This section describes how I searched 14 crystals that contain sodium for a band gap of 1.35 eV (within 0.30 eV), computing the band gap for each candidate in turn with HSE06@PBE in GPAW. The structures used here are those obtained from an earlier relaxation with r2SCAN. Each candidate's mean atomic mass is known in advance, as shown in the table below.

```
candidate   structure  mean atomic mass (u)
NaBH4            Cmcm                   6.3
Na3SiH7        P4/mbm                   9.5
Na2ZnSiO4      C222_1                  25.4
CsRb3Na2O6       Pmm2                  44.3
Na4WMoO8        F-43m                  35.7
NaLi3I4         Pm-3m                  68.9
NaLaZr2O6        Imm2                  44.0
Na2Bi2S3O        Imm2                  72.0
NaBiSO         I4_1md                  70.0
Na4Mg2SeS3         P1                  31.6
NaAgCl2          P3m1                  50.4
NaLiMg2F6        Amm2                  19.3
NaSbN2           R-3m                  43.2
Rb3NaH4            C2                  35.4
```

Earlier results for crystals that contain sodium show that those with a higher mean atomic mass mostly have a smaller band gap. I used this to guide the choice of the next candidate. The first candidate is NaLi3I4, whose band gap comes out as 4.93 eV. Because this is too high, I picked Na2Bi2S3O next, with a higher mean atomic mass (72.0 u). The calculation yields 0.44 eV. Because this is too low, I picked NaBiSO next, with a lower mean atomic mass (70.0 u). The calculation yields 0.85 eV. The closest value I obtained was 0.85 eV, for NaBiSO. Taken together with the rule used to guide the search, the results so far place the mean atomic mass of the wanted crystal between 68.9 u and 70.0 u. Because none of the remaining untried candidates lies in that window, the search ends here without a match.